The strain along [1-100] under uniaxial stress at which AlGa2P3 (P3m1) reaches the wanted transverse strain

In this part we want to find the strain along [1-100] under uniaxial stress at which the transverse strain of AlGa2P3 (P3m1) reaches 0.48 %, within 0.06 %. To answer this we ran calculations with PBEsol in ABINIT 10.8.3. The calculations could be done at -2.4, -1.2, +1.2 and +2.4 % only.

The first run, at +1.2 %, gives -0.29 %. Since a crystal that is stretched in one direction usually shrinks across it and our value was too low, it made sense to try -2.4 % next. That run gave 0.60 %.

The target lies between the results at -2.4 % and +1.2 %, so we tried -1.2 %, which lies between them. It gives 0.29 %. We could not find a setting that hits 0.48 % within the tolerance. It sits between the results of the neighbouring settings -2.4 % and -1.2 %. Of these, -2.4 % comes closest with 0.60 %. Drawing a straight line between them suggests the target would be reached at about -1.9 %.